Here is a search problem. Which of these 10 crystals that contain hafnium has a band gap of 1.265 eV to within 0.080 eV? We answer it with VASP at the LAK level, one candidate after another. The atomic positions and cell shapes were taken from a relaxation with PBE+D3(BJ). Each candidate's mean atomic mass is known in advance and listed here.

\begin{tabular}{lr}
\hline
candidate & mean atomic mass (u) \\
\hline
ZrHfV2Te8 (P2/m) & 116.03 \\
HfTeSe (P3m1) & 128.35 \\
ZrHfTa2Te8 (P2/m) & 137.70 \\
Hf3TiSe5S3 (P3m1) & 89.53 \\
HfTeSe (P2/m) & 128.35 \\
ZrHfI8 (P2) & 128.49 \\
HfS3 (P2\_1/m) & 68.67 \\
ZrHfCl8 (P2) & 55.33 \\
HfTaSe4 (P2/m) & 112.55 \\
Hf4Se7S (Cm) & 108.23 \\
\hline
\end{tabular}

Among crystals that contain hafnium, a higher mean atomic mass has mostly gone with a smaller band gap in earlier results, which tells us where to look.

We start with HfTaSe4, which gives 0.000 eV. Since the result is too low, Hf3TiSe5S3 comes next. Its mean atomic mass of 89.53 u is lower. The calculation gives 0.236 eV. Being below the target, the result points to a lower mean atomic mass. For HfS3 (mean atomic mass 68.67 u), the calculation gave 1.665 eV. The search ends without finding a suitable crystal. By our rule and the values computed so far, the mean atomic mass should lie between 68.67 u and 89.53 u, yet none of the remaining candidates falls there. The closest result was for HfS3, which gave 1.665 eV.